Search among crystals of space group Cm for a target effective electron mass

Target: an effective electron mass of 0.50 mₑ, within 0.02 mₑ. Candidates: 17 crystals of space group Cm. Method: PBE in VASP, one candidate per run. Known values of the band gap, from previous calculations, for all candidates:

\begin{tabular}{lr}
\hline
candidate & band gap (eV) \\
\hline
Cd5HgS6 & 0.738 \\
AlGa2SbP2 & 0.755 \\
ZnCdHgS3 & 0.635 \\
ScGa2As3 & 0.533 \\
YAl3P3N & 1.233 \\
Al4GaIn2As6P & 0.885 \\
Al3Ga3Sb2As4 & 0.448 \\
Mg3Cd3Se4S2 & 1.488 \\
Sc4InB2N7 & 0.884 \\
Ge5Te3SeS & 0.595 \\
Sc2AlGaN4 & 1.020 \\
MgZn5O6 & 1.074 \\
MnHgS2 & 0.507 \\
Ag10P2S8I3Cl & 1.206 \\
Mg3Hg3Se5S & 0.319 \\
BaMgBr2F2 & 4.158 \\
Zn2Cd3TeSe4 & 0.579 \\
\hline
\end{tabular}

The search is guided by earlier results for crystals of space group Cm, in which a larger band gap mostly came with a larger effective electron mass.

The calculation for MnHgS2 comes first and yields 0.15 mₑ. Below target, so the next candidate is Mg3Cd3Se4S2, with a larger band gap of 1.488 eV. It gives 0.15 mₑ. Too low. A crystal with a larger band gap is chosen, BaMgBr2F2 (4.158 eV), and gives 0.48 mₑ. The search ends with this crystal.